For MgCl2 (CdI2 type), we look for the biaxial strain in the (0001) plane at which the band gap equals 6.24 eV to within 0.02 eV. Each run uses r2SCAN+D3(BJ) in the unnamed plane-wave code. We can run the calculation at 0, +0.5, +1 and +1.5 %, but not at any other setting.

We start at 0 % and obtain 6.42 eV. Run one was made at the edge of the available settings. Its value was too high, which leaves settings on one side only. Setting +1 % comes next and gives 6.27 eV. The last step went the right way but not far enough, so we continue to +1.5 %. It gives 6.19 eV. Neither +1 % nor +1.5 % meets the tolerance, although the target of 6.24 eV lies between their results and the two settings are neighbours. The closest result is 6.27 eV, from +1 %. Drawing a straight line between both results gives about +1.19 % for the target.